**CrClO (single layer): the biaxial strain in its plane that gives a chosen mean nearest-neighbour distance**

At which biaxial strain in its plane does the mean nearest-neighbour distance of CrClO (single layer) reach 2.094 Å, within 0.002 Å? Calculations with PBEsol in Quantum ESPRESSO answer this. Calculations can be done at 0, +0.8, +1.6 and +2.4 % and at no other setting.

At 0 %, the first run gives 2.080 Å. It is known that stretching a crystal usually moves its atoms apart. With the current value too low, the search continues at +0.8 %, which yields 2.090 Å.

Moving in the same direction, since the last step did not go far enough, the next run at +1.6 % yields 2.100 Å. No available setting meets the target. The target of 2.094 Å falls between the results of the neighbours +0.8 % and +1.6 %, neither of which is close enough, and the nearer one is +0.8 % at 2.090 Å. Linear interpolation places the target at about +1.12 %.